For CsI (rock salt), the biaxial strain in the (111) plane is varied until the calculated minimum direct gap equals 3.982 eV within 0.006 eV. All runs use PBE in Elk. Before these calculations, the structures had been relaxed with PBEsol. Calculations are available only at the settings 0, +1, +2 and +3 %.

The first run, at 0 %, gives 4.056 eV. First run: extreme setting, value too high. Only the settings on one side remain, so +1 % comes next. Result: 4.021 eV. A straight line through the last two runs reaches the target at about +2.1 %. The nearest available setting is +2 %, which gives 3.984 eV. Since this value is within the tolerance of the target value, no further runs are needed.